We want the minimum direct gap of Si4GeSnN8 (Pm) to be 2.609 eV, within 0.010 eV. The question is which biaxial strain in the (001) plane gives this. Calculations with PBE in VASP answer it. The allowed settings are 0, +0.8, +1.6 and +2.4 %. We cannot run a calculation at any other setting.

Start with 0 %. The calculation returns 2.712 eV. Step 2. The value from the first run is too high. That run used an end setting, so all remaining settings lie on one side of it. We take +0.8 % next. The result is 2.686 eV. We moved in the right direction but fell short. We go on to +1.6 %. The result is 2.639 eV. Fit a straight line to the last two points. The target falls at about +2.11 %. So the next run is at +2.4 %. It gives 2.573 eV. The search ends without a match. The results for +1.6 % and +2.4 % lie on either side of 2.609 eV. Both miss the tolerance. We report +1.6 %, which comes closest with 2.639 eV. Drawing a straight line between the two results gives about +1.96 % for the target.